## Which value of the pressure brings AlGaCu6 (Pmm2) to the wanted density

My goal was a density of 8.86 g/cm³ for AlGaCu6 (Pmm2), within 0.04 g/cm³, by adjusting the pressure. I did the calculations in UPET at the PET-OMAD-S level. Any run I do has to be at one of 0, 5, 10 and 15 GPa, as no other settings are possible.

My first run, at 0 GPa, gave 8.28 g/cm³.
The value so far was too low. Since pressure raises the density, I knew which side to go to, and the next run at 10 GPa gave 8.83 g/cm³.
That falls within the tolerance, so I did not need further runs. It took two runs in all.